This example searches 11 crystals that contain tin for an elastic constant C33 of 102.1 GPa, within 10.0 GPa. Using MACE 0.3.16 with MACE-MPA-0, we calculate the candidates one by one.

The following table shows the volume per atom of the candidates, as found in earlier calculations.

| candidate | volume per atom (Å³) |
|---|---|
| Ge3Sn3N8 (R-3m) | 11.82 |
| SnPb6Se7 (I4/mmm) | 29.86 |
| Co3Ag5PdSn3 (P3m1) | 16.96 |
| Mn2CoSnO6 (R3) | 11.06 |
| Na2GeSnO4 (P-6m2) | 14.71 |
| Si7SnC8 (P3m1) | 11.24 |
| Cu2Ag3PdSn2 (R3m) | 17.32 |
| ZnSnO3 (R32) | 11.84 |
| Sn2PbO4 (P4_2/mbc) | 18.71 |
| MgCdSn2O6 (R3) | 12.51 |
| SnPb2Se3 (P-3m1) | 29.35 |

Earlier results for crystals that contain tin show that those with a larger volume per atom mostly have a lower elastic constant C33, and this guides the choice of candidates.

For the first candidate, Na2GeSnO4, the elastic constant C33 is 151.8 GPa.

This is too high, so a crystal with a larger volume per atom comes next: Cu2Ag3PdSn2, with 17.32 Å³. It gives 139.2 GPa.

Too high. Sn2PbO4, with a larger volume per atom of 18.71 Å³, comes next. It yields 95.9 GPa.

This crystal therefore meets the target, and the search stops after three runs.